The aim was to find the biaxial strain in the (0001) plane at which the density of AlNi (R-3m) reached 5.40 g/cm³, within 0.02 g/cm³. This was determined by calculations with PBE in GPAW 26.7.0. At no setting other than 0, +1.5, +3 and +4.5 % was a run possible.

A first calculation at +1.5 % yielded 5.51 g/cm³. +4.5 % was tried next and gave 5.29 g/cm³. It had been chosen because the value was too high and because stretching a crystal usually lowers its density. A linear estimate from the last two runs gave about +3.0 %, and the calculation was therefore made at +3 %, the nearest setting, yielding 5.40 g/cm³. The target of 5.40 g/cm³ was thereby met within the tolerance, and the search ended after three runs.